I am looking for the biaxial strain in the (010) plane at which the minimum direct gap of MgCdF4 (Cmmm) comes to 4.53 eV (within 0.02 eV), using PBE in VASP 6.6.1. I have set up calculations at -3, -1.5, 0, +1.5 and +3 % only. Settings between these values are not possible.

My first calculation was at +1.5 %. The result is 4.24 eV. This is too low. One run does not tell me which direction to go, so I made a second run at +3 %, which gives 4.13 eV.

A straight line through the last two runs reaches the target at about -2.5 %. The nearest available setting is -3 %, which gives 4.52 eV. With that, the target of 4.53 eV is met within the tolerance, after three runs in total.